# The pressure at which LuPO4 (I4_1/amd) attains a chosen lattice parameter a

We ask at which pressure the lattice parameter a of LuPO4 (I4_1/amd) reaches 6.790 Å, within 0.010 Å, and answer this with PBE calculations in GPAW 26.7.0. Runs are available at 0, 3, 6 and 12 GPa and at no other settings.

Our first calculation was done at 0 GPa. It yields 6.899 Å. The value so far is too high. Since pressure usually shortens the lattice parameters, the next run moved to 3 GPa, which gave 6.839 Å. The linear estimate based on the last two runs is about 5.5 GPa. Running at 6 GPa, the nearest setting on offer, gives 6.787 Å. The result falls within the tolerance, so this setting is the one we keep.

The following table brings together each of these runs in the order they were made.

```
pressure (GPa)  a (Å)
0               6.899
3               6.839
6               6.787
```